Among 9 crystals that contain phosphorus, I searched for one whose minimum optical phonon frequency is 45.13 cm⁻¹ to within 9.00 cm⁻¹. Each candidate was calculated separately with PBE+D3(BJ) in Quantum ESPRESSO.

Earlier calculations provide the mean nearest-neighbour distance for all candidates. I list them here.

\begin{tabular}{lrr}
\hline
candidate & structure & mean nearest-neighbour distance (Å) \\
\hline
Al2PBr & R3m & 2.4852 \\
Li5PH2 & P4/mmm & 2.0199 \\
K5PH2 & P4/mmm & 2.7502 \\
Ga2PBr & R3m & 2.5013 \\
In2PBr & R3m & 2.7105 \\
SiPbP2 & P3m1 & 2.3473 \\
Na5PH2 & P4/mmm & 2.4147 \\
Ge2P2Te & P-3m1 & 2.4383 \\
B2PN & Cm & 1.6103 \\
\hline
\end{tabular}

Among crystals that contain phosphorus, earlier results indicate that a larger mean nearest-neighbour distance usually comes with a lower minimum optical phonon frequency. This tells me which candidate to try.

Starting candidate: B2PN, result 280.09 cm⁻¹.

To bring the value down, I picked Al2PBr, with a larger mean nearest-neighbour distance (2.4852 Å), and got 49.57 cm⁻¹.

This crystal is the one I was looking for.